For LiCl (rock salt), the aim is a minimum direct gap of 7.346 eV, within 0.006 eV, and the strain along [001] under uniaxial stress needed for it is sought through calculations with rSCAN in Quantum ESPRESSO. Structural relaxation preceded these calculations and was done with PBEsol. Runs could be performed at -1.6, -0.8, 0, +0.8 and +1.6 % and at no other settings.

The first run, at 0 %, gives 7.318 eV.

Too low as it stands, the result leaves the direction open, so the next run is placed at -1.6 %. It gives 7.350 eV. Since this is within the tolerance of the target value, the search was complete after two runs.